For MgZn3O4 (Cm), the aim is to find the strain along [001] under uniaxial stress at which the uniaxial stress becomes −1.05 GPa, within 0.10 GPa. This was done with SevenNet-l3i5, using SevenNet. Keep in mind that we can run it at -1, -0.5, +0.5 and +1 %, and at no other setting.

At +1 %, the first calculation gave 1.14 GPa. The value so far is too high. Since more stretching needs more tensile stress, the next setting belongs on the side that corrects this, so I tried −0.5 %, which gives −0.55 GPa. The linear estimate from the two latest runs is about −0.94 %. At −1 %, the nearest setting available, the result was −1.10 GPa. That meets the target within the tolerance, so there was no need to go further. In all, the search used three runs.